The biaxial strain in the (001) plane at which ZrW2 (cubic Laves) attains a density of 13.90 g/cm³, within 0.02 g/cm³, is sought through calculations with PW91 in SIESTA 5.4.2. Results are available solely for -3.6, -2.4, -1.2 and 0 %.

A first calculation at 0 % yields 13.59 g/cm³.

It is known that stretching a crystal usually lowers its density. As the value obtained so far is too low, -2.4 % is chosen next and yields 13.90 g/cm³. This is within the tolerance of the target, and the search ends.